We look for the biaxial strain in its plane that brings the film height of ReWSe4 (single layer) to 3.67 Å, to within 0.01 Å, with r2SCAN calculations run in VASP. The available settings are 0, +1.2, +2.4 and +3.6 %, and no others.

The first run, at +3.6 %, gives 3.61 Å.

The first run used an end setting of the range and its result was too low, so only settings on one side remain. The next is +1.2 %, which gives 3.67 Å. The result is close enough to 3.67 Å, and the search ends here.